This search uses PBE in GPAW 26.7.0 to find the strain along [010] under uniaxial stress at which FeMo3N4 (P2/m) reaches a maximum atomic spin moment of 2.55 μB within 0.01 μB. The calculations can only be run at the following settings: -3, -1.5, 0, +1.5 and +3 %.

At 0 %, the starting point, the calculation yields 2.59 μB. The value is above the target. With only one point we cannot yet say in which direction to move, so we try −1.5 % next and get 2.61 μB. Drawing a straight line through the last two results, we expect the target near +3.0 %. We take the closest setting we can, +3 %, and get 2.52 μB. The last two runs define a straight line, and it meets the target at about +1.5 %. Since +1.5 % is the nearest setting we can use, we run there and find 2.55 μB. This result meets the target within the tolerance, so we stopped the search at this point.

The next table gathers the runs from this section in the sequence in which they were done.

| strain (%) | max. spin moment of an atom (μB) |
|---|---|
| 0 | 2.59 |
| −1.5 | 2.61 |
| 3 | 2.52 |
| 1.5 | 2.55 |